Finding the biaxial strain in the (001) plane that gives CoSi2 (fluorite) a chosen minimum optical phonon frequency

The goal is to find the biaxial strain in the (001) plane that gives CoSi2 (fluorite) a minimum optical phonon frequency of 210.4 cm⁻¹, within 1.0 cm⁻¹. Calculations with SevenNet-0 in SevenNet are used for this. The set of possible settings is -3, -2, -1 and 0 %, and no others can be run.

The search begins at 0 %. Here the result is 214.7 cm⁻¹. A value above the target at the end of the range leaves only one direction open. The run with -1 % comes next and gives 210.7 cm⁻¹. The result matches 210.4 cm⁻¹ within the tolerance. So the search stops after two runs.